### Strain along [1-100] under uniaxial stress as a control on the maximum zone-centre phonon frequency without LO shift of Gd2O3 (P-3m1)

This section traces a search for the strain along [1-100] under uniaxial stress at which the maximum zone-centre phonon frequency without LO shift of Gd2O3 (P-3m1) equals 481 cm⁻¹, within 1 cm⁻¹, based on r2SCAN calculations performed in the unnamed plane-wave code. No settings other than -4.5, -3, -1.5 and 0 % were considered in the runs.

Starting at 0 %, the result is 475 cm⁻¹.

A value that is too low at the very end of the range leaves only one direction open. The search accordingly moves to -1.5 %, where the result is 481 cm⁻¹.

The value falls within the tolerance, and the search stops here, having used two runs.